Screening crystals that contain tantalum by formation energy

Among 13 crystals that contain tantalum, we look for one whose formation energy is -0.473 eV/atom, to within 0.100 eV/atom. Each candidate is calculated in turn with WC, using SIESTA 5.4.2.

The table below lists the mean nearest-neighbour distance of each candidate, as known from earlier calculations.

\begin{tabular}{lrr}
\hline
candidate & structure & mean nearest-neighbour distance (Å) \\
\hline
YTaPb2O6 & P4/mmm & 2.18 \\
TaNbAl2O8 & Cm & 1.87 \\
Hf3Ta5N8 & Amm2 & 2.21 \\
Ta2W2C3N & Fmm2 & 2.20 \\
ZrTi2TaSi4 & Pmmm & 2.60 \\
Ta2NbVO10 & Amm2 & 1.82 \\
Ta2NbGe3 & P-3m1 & 2.61 \\
TaNbP2 & Cm & 2.52 \\
Sr2TaBiO6 & Amm2 & 2.09 \\
K2TaBiO6 & Fm-3m & 2.17 \\
Li2TaNbO6 & R3 & 1.94 \\
TaNb3Ge4Sn2Sb2 & I4mm & 2.75 \\
Ti3TaSi2Ge2 & Pmmm & 2.60 \\
\hline
\end{tabular}

Among crystals that contain tantalum, a larger mean nearest-neighbour distance has mostly gone together with a higher formation energy in earlier results, and the search makes use of this.

The first candidate is Ta2NbGe3, whose formation energy comes out as 0.011 eV/atom. The result lies above the target. We therefore turn to a crystal with a smaller mean nearest-neighbour distance, namely ZrTi2TaSi4 (2.60 Å), and obtain -0.499 eV/atom. With this, the crystal that matches the target of -0.473 eV/atom has been found.